# Pressure as a handle on the c-axis Drude plasma energy of Hf (hcp)

Here's a search for the pressure at which Hf (hcp) has a c-axis Drude plasma energy of 4.462 eV (tolerance 0.006 eV). All runs are PBEsol, done in the unnamed plane-wave code. The calculations can only be done at 0, 1, 2 and 4 GPa. Any answer has to come from that set.

First run: 0 GPa, giving 4.409 eV. Since the first run used an extreme setting and its value was too low, the search can only move one way from there. The next run, with 1 GPa, gave 4.437 eV.

The linear estimate from the last two runs is about 1.9 GPa. I used the nearest available setting, 2 GPa, and got 4.462 eV. That's within the tolerance, so the search is done.